# Search over biaxial strain in the (001) plane for a target in-plane stress in Ba2ZnHgO4 (P4/mmm)

We run MACE with MACE-MPA-0 at several values of the biaxial strain in the (001) plane until the in-plane stress of Ba2ZnHgO4 (P4/mmm) lies within 0.30 GPa of 1.39 GPa. Runs are possible only at -2, -1, +1 and +2 %, and the search therefore stays within this set.

We start at -1 % and obtain -1.40 GPa. The current value is too low. Since more stretching needs more tensile stress, the search moves to +2 %, which gives 2.41 GPa. A straight line through the two latest runs points to about +1.2 %. The closest available setting, +1 %, returns 1.26 GPa. The result meets the target of 1.39 GPa within the tolerance, so the search stops here.